Screening of crystals that contain copper for a chosen value of the density

I ask which of 11 crystals that contain copper has a density of 7.3 g/cm³, within 0.2 g/cm³, and calculate the density one candidate at a time with r2SCAN+rVV10 in VASP.

The mean atomic mass is already known for every candidate and is listed below.

```
candidate	structure	mean atomic mass (u)
AlCuO2	R-3m	31
Cu3Sn	Pmmn	77
Ni2CuSn	Heusler	75
CuAgHgSiSe4	I-4	89
CuPdSnBi	P3m1	124
Cu2Ag2TeSe	P4mm	92
NiCu2	I4/mmm	62
CuO2	Fmmm	32
Cu3P	P6_3/mmc	55
Cu2Ag	I4/mmm	78
InCuAgPd	F-43m	98
```

In earlier results for crystals that contain copper, candidates with a higher mean atomic mass mostly showed a higher density. I choose the next candidate accordingly.

A first calculation for CuO2 yields 4.4 g/cm³. Too low. A crystal with a higher mean atomic mass comes next, namely Ni2CuSn at 75 u, which gives 9.7 g/cm³. A linear estimate from the last two points gives a mean atomic mass of about 56 u. I therefore calculate Cu3P, with 55 u the closest remaining, and get 7.4 g/cm³. This crystal is the one sought, as its value is close enough to 7.3 g/cm³ to meet the tolerance.